Dependence of the lattice parameter c of Mg3Zn2O5 (R-3m) on share of Zn replaced by Cd

Target: a lattice parameter c of 38.2226 Å for Mg3Zn2O5 (R-3m), to within 0.1000 Å. Variable: share of Zn replaced by Cd. Calculations: PBE, VASP 6.6.1. Calculations are available only at 0, 25, 50, 75 and 100 %.

An initial calculation at 75 % gives 38.7407 Å. This is too high. The direction of the dependence is not yet known, so a second run is made at 50 %. It gives 38.1797 Å. The deviation from the target 38.2226 Å is within the tolerance, so the search stops here.